Among 12 crystals of the Cu3Au type, one is sought whose elastic constant C44 equals 21.58 GPa within 4.00 GPa. Each candidate is calculated in turn with PET-OMAD-S in UPET 0.3.1. From earlier calculations, the volume per atom is known for every candidate. The values are shown below.

| candidate | volume per atom (Å³) |
|---|---|
| Ni3Sn | 12.4 |
| V3Ag | 13.9 |
| Ni3Pb | 13.2 |
| NaGe3 | 18.7 |
| Pd3Sn | 15.7 |
| Mg3Bi | 23.8 |
| Mg3Hg | 20.7 |
| TiPd3 | 14.5 |
| TiIr3 | 14.1 |
| Li3As | 14.7 |
| ZrPt3 | 15.9 |
| Pt3Sn | 16.0 |

Earlier results for crystals of the Cu3Au type show that those with a larger volume per atom mostly have a lower elastic constant C44. This guides the choice of candidates.

The search begins with Pd3Sn, and the calculation gives 75.03 GPa.

Since the result is above the target, a crystal with a larger volume per atom is chosen next. This is NaGe3, whose volume per atom is 18.7 Å³, and its result is 21.34 GPa.

Since this result is within the tolerance of the target value, the search among the candidates is complete.